# Matching a target band gap within a set of crystals that contain aluminium

In this protocol the band gap of 11 crystals that contain aluminium is calculated one crystal after the other with MS2 in GPAW 26.7.0 until one of them reaches 2.2 eV within 0.1 eV. All calculations start from crystal structures that had been relaxed beforehand with PBE.

Already available for every candidate is the mean atomic mass, listed in the following table.

| candidate | structure | mean atomic mass (u) |
|---|---|---|
| Al2CuIr | P4/mmm | 77.43 |
| Al2AsP | C2 | 39.96 |
| AlGa2InSb4 | Cm | 96.04 |
| ScAlN2 | P4/mmm | 24.99 |
| AlPO4 | P2_1 | 20.33 |
| AlInCu2O4 | P-3m1 | 41.61 |
| AlAs | wurtzite | 50.95 |
| AlNi4CuSe8 | F-43m | 68.36 |
| AlRu | CsCl type | 64.03 |
| YAlN2 | R3m | 35.98 |
| GaAlP2 | P3m1 | 39.66 |

Since earlier results for crystals that contain aluminium show a smaller band gap mostly accompanying a higher mean atomic mass, this relation serves as a guide in the search.

For AlPO4, with which the search opens, the result is 5.9 eV.

This is too high, so the next candidate should have a higher mean atomic mass. We choose AlNi4CuSe8, whose mean atomic mass is 68.36 u, and obtain 0.0 eV.

From the last two results on a straight line, the target lies at about 50.45 u in mean atomic mass. The run on AlAs (50.95 u) gives 2.1 eV.

That agrees with the target of 2.2 eV closely enough, so this is the crystal in question, and the search stops.